## Finding the share of Cl replaced by Br that gives Rb2SnCl6 (Fm-3m) a chosen maximum zone-centre vibration frequency

This example asks at which share of Cl replaced by Br the maximum zone-centre vibration frequency of Rb2SnCl6 (Fm-3m) equals 286 cm⁻¹, to within 1 cm⁻¹. We answer it by calculations in the unnamed plane-wave code with PBE. Calculations are available only at the following settings: 0, 16.7, 50, 83.3 and 100 %.

A first run at 50 % yields 276 cm⁻¹. This lies below the target. To learn which way the value moves, we add a run at 83.3 %, and it gives 262 cm⁻¹. From a straight line through the two most recent results, the target lies at about 26 %. So the next run is at 16.7 %, the nearest available setting. It gives 283 cm⁻¹. Taking the last two runs and joining them with a straight line, we expect the target at roughly 7 %. The closest available setting, 0 %, gives 286 cm⁻¹. That is close enough to 286 cm⁻¹, and the search stops after four runs.

All the runs discussed so far appear in the table below, listed in the order they were done.

```
share replaced (%)  max. vibration at Γ (cm⁻¹)
50                                         276
83.3                                       262
16.7                                       283
0                                          286
```